Our goal is a crystal with an ionisation energy of 6.570 eV, within 0.080 eV, chosen from 12 films with (110) faces. The calculations use PW91 in GPAW, and we run them for one candidate at a time. The atomic positions and cell shapes come from an earlier relaxation with PBE. Before we begin, it helps to look at the band gap of each candidate. The values come from earlier calculations and are shown below.

```
candidate     crystal structure                     film  band gap (eV)
Zn3SO2(110)              Cmc2_1                   15.5 Å          1.549
PbTe(110)             rock salt                   18.6 Å          0.788
SiGe(110)           zinc blende          4.0 Å, H-capped          2.265
ZnSiP2(110)               I-42d                    9.6 Å          1.015
CdS(110)            zinc blende                   12.6 Å          1.476
In2SbP(110)                   –   8 Å, Sb at the surface          0.624
LiBO2(110)                I-42d                    7.4 Å          5.400
AgGaS2(110)               I-42d                   10.2 Å          1.555
InSb(110)           zinc blende                   14.1 Å          0.438
Ga2AsP(110)              Pmc2_1                   10.3 Å          1.256
AlAs(110)           zinc blende                   10.1 Å          0.835
In2BiAs(110)                  –  10 Å, As at the surface          0.187
```

Earlier calculations on films with (110) faces show a trend that guides our choice: crystals of this kind with a larger band gap mostly have a higher ionisation energy. First we take In2SbP(110), for which the ionisation energy is 4.332 eV. Too low, so next comes SiGe(110) with a larger band gap of 2.265 eV, giving 4.992 eV. Too low. So the next pick has a larger band gap. LiBO2(110), with 5.400 eV, gives 6.533 eV. Because this result is within the tolerance, this crystal is the one we were looking for.